## SrHfCO (R3m): the biaxial strain in the (0001) plane that gives a chosen volume per atom

The volume per atom of SrHfCO (R3m) is to be brought to 15.16 Å³, within 0.03 Å³, by choosing the biaxial strain in the (0001) plane. The calculations use VASP 6.6.1 with PBE. Calculations can be done at -2.4, -1.6, -0.8 and 0 % and at no other setting.

The first run, at −2.4 %, gives 14.61 Å³. It is known that stretching a crystal usually gives it more volume. With the current value too low, the search continues at −0.8 %, which yields 14.98 Å³.

A straight line through the last two runs reaches the target at about −0.02 %. The nearest setting available is 0 %, which gives 15.17 Å³. This is within the tolerance, and the search ends.